Setting the strain along [110] under uniaxial stress to obtain a target volume per atom for ZrSiO4 (I4_1/amd)

The task is to find the strain along [110] under uniaxial stress at which ZrSiO4 (I4_1/amd) has a volume per atom of 11.16 Å³, to within 0.01 Å³, using calculations with PBE in VASP. Only -4.5, -3, -1.5 and 0 % are available as settings for the runs, and any answer must be chosen from among them.

The first calculation, at −4.5 %, yields 11.05 Å³. Since the value is too low and stretching a crystal usually gives it more volume, there is no need to test settings on the other side. The next run, at −1.5 %, produces 11.15 Å³. This meets the target of 11.16 Å³ within the tolerance, and the search is complete.